# Setting the minimum direct gap of MgZnO2 (R-3m) by adjusting the biaxial strain in the (0001) plane

This section determines the biaxial strain in the (0001) plane for which MgZnO2 (R-3m) attains a minimum direct gap of 2.80 eV, to within 0.01 eV, using revTPSS calculations in VASP. Before these calculations, the structures were relaxed with a different method, PBE. For this question, the available settings are -1.5, -0.75, 0, +0.75 and +1.5 %. Runs at any setting in between cannot be made.

The search begins at 0 %, where the result is 2.71 eV. The value lies below the target. Since one run alone does not indicate the direction to take, a second calculation is done at +1.5 %, which gives 2.61 eV. Drawing a straight line through the last two runs places the target near −1.35 %. The closest setting that can be used is −1.5 %, and there the result is 2.80 eV. The value now agrees with the target of 2.80 eV within the tolerance, and the search is complete after three runs.